We determine the strain along [111] under uniaxial stress at which the volume per atom of AlCo (CsCl type) reaches 11.655 Å³ within 0.010 Å³, using PBE calculations in VASP 6.6.1. Within this study, simulations are restricted to -1, 0, +1 and +2 %.

We start at 0 % and obtain 11.589 Å³. The value so far is too low. Since stretching a crystal usually gives it more volume, the next run uses +1 % and gives 11.661 Å³. This value is within the tolerance, and the search stops here after two runs. The interpolated setting for exactly 11.655 Å³ is about +0.92 %.